Finding the biaxial strain in the (0001) plane that gives ZrHf2Se2S4 (P3m1) the wanted density

For ZrHf2Se2S4 (P3m1), we want the biaxial strain in the (0001) plane at which its density equals 5.822 g/cm³ within 0.003 g/cm³. Runs with PET-MAD-S 1.6+D3(BJ) in UPET settle this. Calculations were possible only at -1, -0.5, 0, +0.5 and +1 %.

We start at 0 %, which gives 5.813 g/cm³. The value so far is too low. Since stretching a crystal usually lowers its density, the next setting should lie on the side that corrects this, so we try -0.5 %, which gives 5.829 g/cm³. The results for -0.5 % and 0 %, two neighbouring settings, bracket the target of 5.822 g/cm³, but each lies outside the tolerance. The nearest is the one for -0.5 %, which gives 5.829 g/cm³. A straight line between the two results crosses the target at about -0.28 %.